The question is which of 14 crystals that contain sulfur has a maximum zone-centre phonon frequency without LO shift of 329.1 cm⁻¹, within 7.0 cm⁻¹. We calculate the maximum zone-centre phonon frequency without LO shift with PBE+D4 in CP2K, one candidate at a time. From earlier calculations, we already know the mean nearest-neighbour distance of each candidate:

| candidate | mean nearest-neighbour distance (Å) |
|---|---|
| Cd2SeS (P3m1) | 2.569 |
| ZnCdSeS (P3m1) | 2.423 |
| Zn3HgSe2S2 (P3m1) | 2.418 |
| Li4SeS (R-3m) | 2.486 |
| InS (R3m) | 2.541 |
| Bi4Te2Se3S (C2/m) | 2.940 |
| In2SeS (P-6m2) | 2.604 |
| CdS (wurtzite) | 2.539 |
| CuS (P4_2/mmc) | 2.287 |
| KBiS2 (R-3m) | 2.930 |
| In2SeS (P-3m1) | 2.603 |
| Al2SeS (P-6m2) | 2.383 |
| ZnHgS2 (P-4m2) | 2.402 |
| La2Se2S (P-6m2) | 2.901 |

For crystals that contain sulfur, the mean nearest-neighbour distance and the maximum zone-centre phonon frequency without LO shift have mostly moved in opposite directions in earlier results: a larger mean nearest-neighbour distance, a lower maximum zone-centre phonon frequency without LO shift. That tells us where to look next.

For the first run we take In2SeS (P-6m2) and get 275.9 cm⁻¹.

Since that's too low, we look for a smaller mean nearest-neighbour distance. For ZnCdSeS the mean nearest-neighbour distance is 2.423 Å, and the result is 293.8 cm⁻¹.

The value is below the target, so we move to Al2SeS, with its smaller mean nearest-neighbour distance of 2.383 Å. It gives 488.1 cm⁻¹.

A straight line through the last two results puts the target at a mean nearest-neighbour distance of about 2.416 Å. Of the crystals left, Zn3HgSe2S2 comes nearest with 2.418 Å, and it gives 325.0 cm⁻¹.

Since the result is within the tolerance of the target value, this is the crystal we wanted.